### Search over biaxial strain in the (100) plane for a target band gap in Sn3Se4S2 (C2/m)

Calculations with PBE0@PBE in GPAW 26.7.0 serve to locate the biaxial strain in the (100) plane at which Sn3Se4S2 (C2/m) reaches a band gap of 1.878 eV, within 0.007 eV. The crystal structures had been relaxed with PBE+D3(BJ) before these calculations. Runs are possible at 0, +0.5, +1 and +1.5 % only, so the answer has to be one of these settings.

Starting at +1 %, the calculation gives 1.829 eV. Since the value is below the target and a single run gives no direction, a second run follows at 0 %, giving 1.924 eV. Drawing a straight line through the last two results puts the target at about +0.48 %. Of the available settings, +0.5 % is nearest, and it gives 1.875 eV. This is within the tolerance, and the search ends after three runs.